We want the biaxial strain in the (001) plane at which TiSiC2 (Cm) has a band gap of 0.96 eV, within 0.01 eV. To find it, runs are made with PBE in the unnamed code. The choice of settings is limited to -2.4, -1.2, 0, +1.2 and +2.4 %, and no further values can be calculated.

We begin at 0 %, which gives 0.99 eV. That is too high, and one run does not show which way to go, so a second run is made at −2.4 %. It gives 1.05 eV. A linear estimate from the last two runs puts the target at roughly +1.2 %. We therefore run at +1.2 %, the closest available setting, and obtain 0.97 eV. The value lies inside the tolerance, so the search finishes with three runs.